Selecting from crystals that contain gallium by formation energy

Among 11 crystals that contain gallium, we look for a formation energy of -0.4070 eV/atom, to within 0.0400 eV/atom, running PBE in VASP 6.6.1 for one candidate after another. Earlier calculations give the volume per atom of each candidate:

| candidate | structure | volume per atom (Å³) |
|---|---|---|
| Sc3GaInN5 | R3m | 11.5 |
| AlGaInP3 | Cc | 22.5 |
| ScAlGa2O6 | R-3 | 10.2 |
| GaIn2AsP2 | Imm2 | 25.5 |
| Sc3GaN4 | P6_3mc | 13.1 |
| Er3Ga2Ni6 | Im-3m | 15.7 |
| HfTaGa4 | Pmmm | 17.3 |
| Sc4GaN5 | R3m | 14.1 |
| Ga5As2P3 | I-4m2 | 22.0 |
| Al3GaAsP3 | Pmm2 | 21.5 |
| Al3Ga3Co2Pt2 | Pm | 15.1 |

Earlier results for crystals that contain gallium show that those with a larger volume per atom mostly have a higher formation energy. This guides the choice.

A first calculation, for GaIn2AsP2, returns -0.2648 eV/atom. Above target, so the search moves to a smaller volume per atom: AlGaInP3 at 22.5 Å³ gives -0.4188 eV/atom. That matches the target of -0.4070 eV/atom, so this is the crystal the search was looking for. Total: two runs.